Task: set the thickness of a film with (10-10) faces so that the minimum direct gap of MgTe (wurtzite) is 2.454 eV, within 0.010 eV. Method: PBEsol. Program: GPAW. The choice of setting is limited to 4, 7.9, 11.9 and 15.8 Å.

Run 1 is at 15.8 Å. It gives 2.413 eV. The first run used a setting at one end of the range. Its value was too low. Only settings on one side remain. The next run uses 11.9 Å. It gives 2.449 eV. This lies within the tolerance. The search is complete after two runs.